Calculations with VASP, using PBEsol, are employed to determine the share of Hg replaced by Cd at which the density of HgTe (zinc blende) equals 6.8 g/cm³ to within 0.1 g/cm³. Calculations are, however, available only at 0, 25, 50, 75 and 100 %, so the answer must be drawn from these settings alone.

The calculation at 0 % returns 7.9 g/cm³. 25 % is taken next, because the first run, made at the outermost setting, returned a value that was too high and so left only one direction open. The value at 25 % is 7.4 g/cm³. On a linear estimate, the target should be met at approximately 55 %. The closest setting on offer is 50 %, and there the result is 6.9 g/cm³. With the target met to within the tolerance, nothing further is required.